Here I determine, with HSE06@PBE calculations in GPAW 26.7.0, the strain along a shortest lattice vector under uniaxial stress at which HfSeS (single layer) has a minimum direct gap of 2.393 eV within 0.020 eV. All structures come from an earlier relaxation with PBEsol. My calculations cover 0, +0.8, +1.6 and +3.2 % and nothing else.

My first run is at +3.2 % and yields 2.335 eV. The first run uses the setting at one end of the range and gives a value that is too low. Only settings on one side remain, so +1.6 % comes next. It gives 2.449 eV. None of the available settings gives a result within the tolerance. The target of 2.393 eV sits between the values for +1.6 % and +3.2 %, which are neighbours. Of the two, +1.6 % is closer, at 2.449 eV. Drawing a straight line between them, I estimate the target at about +2.39 %.